## Screening crystals of space group R3m by band gap

Which of 8 crystals of space group R3m has a band gap of 3.733 eV, within 0.100 eV? We calculate the band gap for one candidate at a time, with G0W0@LDA in ABINIT 10.8.3. The crystal structures come from an earlier relaxation with PBE.

The mean atomic mass needs no new calculation. The table shows it for each candidate.

| candidate | mean atomic mass (u) |
|---|---|
| Al2AsP | 40 |
| KNO3 | 20 |
| AlInP2 | 51 |
| KNbSe3 | 74 |
| Ga2AsP | 61 |
| NaNbO3 | 33 |
| LiNbO3 | 30 |
| KNbO3 | 36 |

Earlier results for crystals of space group R3m show that those with a higher mean atomic mass mostly have a smaller band gap. We use this to guide the choice.

We start with Al2AsP. The result is 1.940 eV.

We need a higher value, so we move to a lower mean atomic mass. KNO3 has 20 u and gives 7.166 eV.

The last two results give a linear estimate: a mean atomic mass of about 33 u. We take NaNbO3, at 33 u, as the nearest remaining candidate. It gives 4.064 eV.

A straight line through the two latest results points to a mean atomic mass near 34 u. The remaining candidate closest to this is KNbO3 (36 u). The calculation yields 4.037 eV.

The search ends here without a match. The results so far and the search rule place the wanted mean atomic mass between 36 u and 40 u. No untried candidate falls in that range. The closest result is that of KNbO3, with 4.037 eV.